Which of 13 crystals that contain vanadium has a transverse speed of sound of 4.91 km/s, to within 0.10 km/s? We calculate the transverse speed of sound for one candidate at a time, using PBEsol in the unnamed plane-wave code. We begin with the mean atomic mass, already known for each candidate and collected in the table.

| candidate | mean atomic mass (u) |
|---|---|
| VWCS (R3m) | 70 |
| V3W5 (Im-3m) | 134 |
| VFeRu2 (Heusler) | 77 |
| ZrTaVSi6 (P2) | 55 |
| NbVC2 (P4/mmm) | 42 |
| LaVMo2 (P2/m) | 95 |
| Sr3VO4 (Pm-3m) | 47 |
| Zr2Ta2VN5 (P-6m2) | 67 |
| V2Si3Ge (Amm2) | 43 |
| ZrVSiC (P4/mmm) | 46 |
| VB2 (P6/mmm) | 24 |
| V2AlN (P6_3/mmc) | 36 |
| V2FeW (Heusler) | 85 |

For crystals that contain vanadium, earlier results indicate that mean atomic mass and transverse speed of sound mostly run against each other. A higher mean atomic mass tends to mean a smaller value of transverse speed of sound, and we let this steer the search.

The first candidate is NbVC2, and its transverse speed of sound comes out as 5.58 km/s. We are above the target and therefore move to a higher mean atomic mass. For ZrTaVSi6, at 55 u, we find 4.60 km/s. Joining the last two results by a straight line, we expect the target near a mean atomic mass of 51 u. The closest remaining candidate is Sr3VO4, at 47 u, which yields 3.56 km/s. The result for Sr3VO4 moved away from the target, against the rule of thumb, so the mean atomic mass is not all that counts. We continue the search. Since the result is too low, we choose V2Si3Ge, whose mean atomic mass of 43 u is lower. The calculation gives 4.90 km/s. This is the crystal we were looking for, and it took four runs to find it.